Finding a crystal with a wanted electron affinity among films that contain aluminium

In this example, the question is which of 14 films that contain aluminium has an electron affinity of 3.811 eV, within 0.070 eV. We calculate the electron affinity for one candidate at a time, using HSE06 in VASP 6.6.1. The structures used here were relaxed beforehand with a different method, r2SCAN. Before we start, let's look at the band gap of each candidate, as found in earlier calculations.

```
candidate	crystal structure	film	band gap (eV)
ScAl5N6(010)	C2/m	13.2 Å	2.05
Al5SbAs3P(11-20)	R3m	6.1 Å	0.77
Al3Ga2Sb4P(11-20)	R3m	8.5 Å	1.39
LuScAlN3(010)	Imm2	9.0 Å	1.82
AlSb(110)	zinc blende	6.5 Å	0.64
Al3SbAs2(11-20)	P3m1	10.3 Å	1.24
AlIn2Sb3(100)	I-4m2	4.5 Å	1.72
AlGa2Sb2As(11-20)	P3m1	6.4 Å	0.75
AlN(110)	rock salt	15.7 Å	2.48
Al7As5N2(110)	–	14 Å, N at the surface	0.55
AlTlAsP(11-20)	P3m1	6.2 Å	1.06
ScAl2GaO6(10-10)	P-3m1	5.4 Å	3.87
YAl2GaN4(010)	C2/m	7.7 Å	0.69
Al4GaSb2As3(11-20)	R3m	4.2 Å	2.38
```

For films that contain aluminium, earlier results show a common pattern: when the band gap is larger, the electron affinity is mostly smaller. Let's use that to pick candidates.

To start, we calculate AlSb(110) and obtain 4.719 eV.

Because the result is too high, we choose LuScAlN3(010), whose band gap of 1.82 eV is larger. Its result is 2.357 eV.

Next, we draw a straight line through the last two results. It meets the target near a band gap of 1.09 eV, so we take AlTlAsP(11-20), the closest remaining candidate at 1.06 eV, and get 4.508 eV.

Using a straight line through the two latest results, the estimate is a band gap of about 1.31 eV. Of the candidates left, Al3SbAs2(11-20) (1.24 eV) is closest, and its result is 4.243 eV.

That is too high, so next is a crystal with a larger band gap: AlIn2Sb3(100), at 1.72 eV. It gives 3.547 eV.

From the last two results, a linear estimate points to a band gap of roughly 1.54 eV. We try Al3Ga2Sb4P(11-20), whose band gap of 1.39 eV is nearest, and obtain 3.855 eV.

Here we have found the crystal we wanted, after six runs.